At which strain along [11-20] under uniaxial stress would the volume per atom of Co3Ni2Pd5 (P3m1) come to 13.42 Å³, within 0.01 Å³? We answered this with PBE runs in VASP. Only the settings -1.5, 0, +1.5 and +3 % were accessible to the calculations.

A first run at +3 % gave 13.48 Å³.

Because stretching a crystal usually gives it more volume, and the value so far was too high, we moved to 0 %. It gave 13.36 Å³.

Following a straight line through the previous two runs to about +1.5 %, we ran at the nearest setting, +1.5 %, and obtained 13.42 Å³.

The value was within the tolerance, which ended the search.

The runs are listed below in the order in which they were done.

```
strain (%),volume per atom (Å³)
3,13.48
0,13.36
1.5,13.42
```